A search over crystals of four elements for a given maximum zone-centre phonon frequency without LO shift

Which of these 10 crystals of four elements has a maximum zone-centre phonon frequency without LO shift of 265.99 cm⁻¹, within 40.00 cm⁻¹? To find out, I calculate the maximum zone-centre phonon frequency without LO shift for one candidate at a time with PET-MAD-S 1.6 in UPET.

From earlier calculations, the volume per atom of each candidate is already known. Here they are:

```
candidate	volume per atom (Å³)
Ga6SbPS4 (C2/m)	18.70
Pb5Te2Se2S (R3m)	31.16
ScIn2BN4 (P3m1)	13.07
Ti2TaWN2 (P4mm)	12.24
W2MoSi5Ge (Fmm2)	13.58
In2BSb2As (Imm2)	26.20
TiNb2CN2 (I4/mmm)	10.68
Lu2GaInSe6 (P-3m1)	27.75
Y2Al3BN6 (Cm)	12.23
Mg2MoN2F (P-6m2)	11.18
```

The choice was guided by earlier results for crystals of four elements, where those with a larger volume per atom mostly had a lower maximum zone-centre phonon frequency without LO shift.

The first calculation, for TiNb2CN2, gave 691.25 cm⁻¹.

The value is too high, so the next choice was Ga6SbPS4, whose volume per atom is larger at 18.70 Å³. It came out at 260.09 cm⁻¹.

Since that is close enough to 265.99 cm⁻¹, this crystal is the one the search was meant to find, and the search ends after two runs.